Finding the biaxial strain in the (0001) plane at which Zn2Cd2Te3Se (R3m) reaches a given volume per atom

Aim: find the biaxial strain in the (0001) plane at which Zn2Cd2Te3Se (R3m) has a volume per atom of 30.125 Å³ (tolerance 0.090 Å³). Method: PBE, run in SIESTA. Only -3.6, -2.4, -1.2 and 0 % can be run, and nothing else is available.

Began at 0 % and got 30.833 Å³. -1.2 % next, because the value is too high and stretching a crystal usually gives it more volume. Result: 30.377 Å³.

The last two runs, joined by a straight line, meet the target at roughly -1.9 %. Using -2.4 %, the nearest available, gives 29.915 Å³. Search ended without a match. The target (30.125 Å³) falls between the results for -2.4 % and -1.2 %, which are adjacent settings, yet both are outside tolerance. -2.4 % comes nearest with 29.915 Å³. Linear interpolation puts the target at roughly -1.9 %.